### Which of the crystals that contain gold has the density we need

Among 12 crystals that contain gold, the aim was to find one whose density is 11.0 g/cm³, give or take 0.2 g/cm³. Each candidate was calculated in turn with PBE+D3(BJ), using Quantum ESPRESSO.

The mean atomic mass of each candidate, which was already available, is shown in the table that follows.

```
candidate         mean atomic mass (u)
CdAu (NiAs type)                   155
AlAuBr2Cl2 (Cm)                     76
AuO2 (I4_1/amd)                     76
NaAuICl (Pmm2)                      96
AuSbO2 (P4mm)                       88
InAuAsBr (P3m1)                    117
In2AuBi2 (I4mm)                    169
AuBr (I4_1/amd)                    138
InAuI4 (P-3m1)                     137
AuHg3SO (Pmm2)                     141
Au4C3 (R-3m)                       118
Cd2Au2O5 (P-3m1)                    78
```

Among crystals that contain gold, a higher mean atomic mass usually goes with a higher density, at least in earlier results. That steered which candidates I picked.

1. First up was CdAu, at 11.7 g/cm³.
2. Since the result is above the target, I picked AuHg3SO, whose mean atomic mass is lower, at 141 u. It came out at 10.9 g/cm³.

So this is the crystal in question, and the search ended after two runs.